# Matching a wanted electron affinity within a set of films with (100) faces

Calculations with r2SCAN in GPAW were made one candidate at a time to find which of 13 films with (100) faces had an electron affinity of 1.923 eV, with a tolerance of 0.100 eV.

Earlier calculations had already given the band gap for every candidate. These values are collected below.

| candidate | crystal structure | film | band gap (eV) |
|---|---|---|---|
| ZrSO(100) | P4/nmm | 7.2 Å | 2.197 |
| ZrSe2(100) | Pca2_1 | 13.3 Å | 1.119 |
| Cs2PdI6(100) | I4/mmm | 9.2 Å | 1.052 |
| CdPb2S3(100) | Immm | 4.0 Å | 2.218 |
| Zn3TeSeS(100) | Imm2 | 8.1 Å | 2.017 |
| CsCSN(100) | Pnma | 12.3 Å | 4.859 |
| BaCdPF(100) | P4/nmm | 8.7 Å | 1.429 |
| AlInP2(100) | P-4m2 | 14.0 Å | 1.289 |
| SrBrF(100) | P4/nmm | 6.3 Å | 4.418 |
| Hg3Te2Se(100) | I-4m2 | 6.8 Å | 0.861 |
| BaCdAsF(100) | P4/nmm | 8.8 Å | 1.254 |
| Al2InSbAs2(100) | Imm2 | 4.2 Å | 1.799 |
| ZrO2(100) | P4_2/nmc | 5.4 Å | 3.040 |

In choosing among the candidates, use was made of earlier results for films with (100) faces: those with a larger band gap had mostly shown a smaller electron affinity. The first candidate was Cs2PdI6(100), whose electron affinity came out at 5.071 eV. Since the result was too high, the search moved to SrBrF(100), a crystal with a larger band gap of 4.418 eV. Its value was 1.251 eV. This was too low, so a crystal with a smaller band gap was taken next: ZrO2(100), whose band gap was 3.040 eV. It gave 1.939 eV. The crystal examined last was accordingly the one being looked for.